### Screening of films that contain indium for a target surface energy

The aim was to identify, among 14 films that contain indium, a crystal whose surface energy equals 0.788 J/m² to within 0.090 J/m². Calculations at the PET-MAD-S 1.6 level were run with UPET for one candidate at a time. For each candidate, the mean nearest-neighbour distance was determined in earlier calculations. These values are listed in the following table.

| candidate | crystal structure | film | mean nearest-neighbour distance (Å) |
|---|---|---|---|
| GaIn3Sb4(010) | Cm | 4.6 Å | 2.7088 |
| Ga4InP5(010) | Cm | 7.8 Å | 2.3509 |
| InBAs2(11-20) | R3m | 7.6 Å | 2.1902 |
| InSb(10-10) | wurtzite | 11.9 Å | 2.8020 |
| In2CuAsSe2(100) | I-4m2 | 6.3 Å | 2.5043 |
| Sc5InN6(100) | C2/m | 4.8 Å | 2.1157 |
| AlGa3In2N6(10-10) | P31m | 9.9 Å | 1.9267 |
| In2Bi(11-20) | P-6m2 | 5.4 Å | 3.2131 |
| Sc2AlInN4(010) | C2/m | 7.9 Å | 2.0569 |
| In3SbP2(11-20) | P3m1 | 8.6 Å | 2.5802 |
| In2SbAs(11-20) | R3m | 4.4 Å | 2.6510 |
| AlGa3In2As6(10-10) | P31m | 18.4 Å | 2.4739 |
| GaInO3(100) | C2/m | 12.7 Å | 1.9022 |
| In4AsP3(11-20) | P3m1 | 10.5 Å | 2.5432 |

The selection is guided by earlier results for films that contain indium, in which a larger mean nearest-neighbour distance mostly went with a lower surface energy.

1. The calculations began with In3SbP2(11-20), whose surface energy came out as 0.536 J/m².
2. A result below the target was obtained, so AlGa3In2As6(10-10) was selected, having a smaller mean nearest-neighbour distance of 2.4739 Å. The calculation gave 0.528 J/m².
3. Against expectation, the value for AlGa3In2As6(10-10) lies further from the target. Evidently the mean nearest-neighbour distance does not determine the outcome alone. The search was continued. Since the last result was too low, a candidate with a smaller mean nearest-neighbour distance was taken. For Ga4InP5(010) (2.3509 Å), 0.817 J/m² was obtained.

The target of 0.788 J/m² is thus met within the tolerance, and the search is concluded after three runs.